Which strain along [001] under uniaxial stress brings the volume per atom of Si2GeO6 (C2) to 13.64 Å³? We accept anything within 0.02 Å³. To find out, we run rigid-ion Morse in LAMMPS. There are runs at -2, -1, 0, +1 and +2 %. Those are the only settings we can use.

Start with 0 %. The value comes out at 13.74 Å³. Right now we are too high. From physics, stretching a crystal usually gives it more volume. So the next run should use -2 %. That run gives 13.53 Å³.

From a straight line through the last two runs, the target sits at roughly -1.0 %. Running at -1 %, the closest option, gives 13.63 Å³. That is close enough to the target. The search took three runs.

All the runs are collected in the table that follows. The order is the order in which they were made.

| strain (%) | volume per atom (Å³) |
|---|---|
| 0 | 13.74 |
| -2 | 13.53 |
| -1 | 13.63 |